The goal is a volume per atom of 7.770 Å³ for FeCoB2 (Pmn2_1), with a tolerance of 0.005 Å³. We vary the biaxial strain in the (010) plane and calculate each case with PBE in VASP. Not every setting can be computed. The runs are limited to -1.5, -1, -0.5 and 0 %.

The first run, at 0 %, gives 7.869 Å³. Here the result is too high. Since stretching a crystal usually gives it more volume, we can tell where to look rather than guess. The next run uses −0.5 %, and it yields 7.837 Å³. Following the straight line through the last two runs leads to about −1.55 %. So the next run is at −1.5 %, which yields 7.773 Å³. That is close enough to 7.770 Å³, and we can stop here.